The aim is to identify the share of Te replaced by Se for which Te (P3_221) exhibits a band gap of 0.332 eV within 0.020 eV. The calculations employ PBE+D3(BJ) as implemented in VASP. The available runs are restricted to settings of 0, 66.7, 83.3 and 100 %.

A first calculation is made at 0 %, giving 0.000 eV. A result that is too low at the outermost setting leaves only one direction open. The subsequent run therefore used 66.7 %, for which the value was 0.186 eV.

The last step went in the right direction but not far enough, so the next run is made further on, at 83.3 %. It gives 0.320 eV. This falls within the tolerance, and the search is accordingly concluded.

All runs described above are collected in the table below, in chronological order.

```
share replaced (%),band gap (eV)
0,0.000
66.7,0.186
83.3,0.320
```